### Screening crystals of space group P4/mbm by density of states near the Fermi level

We search 8 crystals of space group P4/mbm for a density of states near the Fermi level of 0.702 states/eV per atom, within 0.010 states/eV per atom, calculating one candidate at a time with PBE in SIESTA 5.4.2.

We already know the volume per atom of each candidate from previous calculations. The values are as follows.

```
candidate  volume per atom (Å³)
La2Pd2Bi                 26.057
La3Si2                   28.236
Ca2Au2Pb                 25.837
SrNbO3                   13.404
SrRuO3                   12.499
Hf3Si2                   18.194
Zr3Si2                   18.826
La2Pd2Pb                 25.877
```

Earlier results on crystals of space group P4/mbm point to a trend: where the volume per atom is larger, the density of states near the Fermi level is mostly higher. This trend guides the choice. First we calculate Zr3Si2, which gives a density of states near the Fermi level of 0.769 states/eV per atom. We need a lower value, so we choose SrNbO3, with a smaller volume per atom of 13.404 Å³. Its result is 0.260 states/eV per atom. A linear estimate from the last two results points to a volume per atom of about 18.112 Å³. We take Hf3Si2, at 18.194 Å³ the closest remaining candidate, and obtain 0.697 states/eV per atom. This crystal meets the requirement, and we end the search.